**Matching a target longitudinal speed of sound within a set of crystals that contain beryllium**

Among 11 crystals that contain beryllium, one with a longitudinal speed of sound within 0.080 km/s of 5.073 km/s is sought. Calculations are performed with PET-MAD-S 1.6+D3(BJ) in UPET 0.3.1 for a single candidate at a time.

The table below lists the mean nearest-neighbour distance of the candidates, taken from earlier calculations.

\begin{tabular}{lr}
\hline
candidate & mean nearest-neighbour distance (Å) \\
\hline
Be2HgTe2Se (Imm2) & 2.4304 \\
Zn3Be2SeS4 (R3m) & 2.1983 \\
Be3HgSe2S2 (Pmm2) & 2.2106 \\
BeCu2SiSeS3 (Cm) & 2.1768 \\
MgBeHgS3 (P3m1) & 2.2914 \\
ZnBeGaCuS4 (I-4) & 2.1788 \\
Zn2BeHg3Se6 (Cm) & 2.4256 \\
BeTe (wurtzite) & 2.4351 \\
BeCdSeS (R3m) & 2.2286 \\
BeCdSeS (P3m1) & 2.2866 \\
Be2Cd2SeS3 (Pmm2) & 2.2951 \\
\hline
\end{tabular}

Among crystals that contain beryllium, a larger mean nearest-neighbour distance has in earlier results mostly gone with a lower longitudinal speed of sound, and the selection is guided accordingly.

The search begins with Zn2BeHg3Se6, which gives 3.485 km/s.

This is too low, so a crystal with a smaller mean nearest-neighbour distance is taken next. The choice is BeCdSeS (R3m), with a mean nearest-neighbour distance of 2.2286 Å, and it gives 4.740 km/s.

Since the result is too low, the search moves to a smaller mean nearest-neighbour distance. The candidate ZnBeGaCuS4, whose mean nearest-neighbour distance is 2.1788 Å, gives 5.901 km/s.

A straight line through the last two results puts the target at a mean nearest-neighbour distance of about 2.2143 Å. Of the remaining candidates, Be3HgSe2S2 comes closest, at 2.2106 Å, and gives 5.025 km/s.

Accordingly, this is the crystal sought, and the search is concluded.